Which of 12 crystals that contain germanium reaches a volume per atom of 20.661 Å³ within 0.300 Å³? I address this with PBEsol calculations in VASP, one candidate after another.

The following table lists the mean atomic mass of all candidates, which is known beforehand.

| candidate | mean atomic mass (u) |
|---|---|
| Mn2NiPd3Ge3 (Amm2) | 78 |
| Cu2GeSnO6 (R3) | 41 |
| Ti2V2Si3Ge (Pmm2) | 44 |
| WSiGe (Cmcm) | 95 |
| Ni8Si7Ge (Cm) | 46 |
| ZnCu6Ge (P-6m2) | 65 |
| Cd4Si3GeN8 (P1) | 45 |
| Sr2Au3PdGe4 (C222) | 116 |
| ScTaGe2Te2 (P4mm) | 104 |
| Nb5Ge2SnC2 (R3m) | 75 |
| Co2Pt2SiGe3 (Pm) | 94 |
| ZrIr3Si3Ge (Pm) | 103 |

In earlier results for crystals that contain germanium, candidates with a higher mean atomic mass mostly showed a larger volume per atom. I choose the next candidate accordingly.

I start with Ti2V2Si3Ge, whose volume per atom comes out as 13.723 Å³.

Too low. A crystal with a higher mean atomic mass comes next, namely ZrIr3Si3Ge at 103 u, which gives 15.472 Å³.

The value lies below the target, so I select Sr2Au3PdGe4, with a higher mean atomic mass of 116 u. I find 20.559 Å³.

I therefore take this crystal as the one I was looking for, since its result meets the target within the tolerance. In total I made three runs.